## Finding a target Debye temperature among crystals of three elements

Among 13 crystals of three elements, which one has a Debye temperature of 337 K to within 10 K? We calculate the Debye temperature with PET-OMat-S in UPET, taking one candidate at a time. As a guide, the following table lists the known mean atomic mass of each candidate.

```
candidate,structure,mean atomic mass (u)
NiAgIr2,P4/mmm,137.75
ScTiN2,P4/mmm,30.21
MnFe2Co,P2/m,56.39
ZnBe3Se4,P-43m,51.04
ScHfCo2,Pm-3m,85.33
AlNiCu2,R-3m,53.19
MnCoNi2,P3m1,57.81
Ba3SrSi8,R32,60.36
Sc3AlC,Pm-3m,34.77
La4SeS3,Pm-3m,91.35
CoNi2Cu2,R-3m,60.68
Hf4Pt7Ge6,Im-3m,147.96
GaFe2P,P2_1,53.10
```

Among crystals of three elements, a higher mean atomic mass mostly goes with a lower Debye temperature, as earlier results show. This tells us which candidates to try first.

1. Our first calculation is for MnFe2Co, and the result is 458 K.
2. To bring the value down, the next candidate is ScHfCo2, with a higher mean atomic mass, namely 85.33 u. Its result is 342 K.

This is close enough to the target of 337 K, so this is the crystal we set out to find.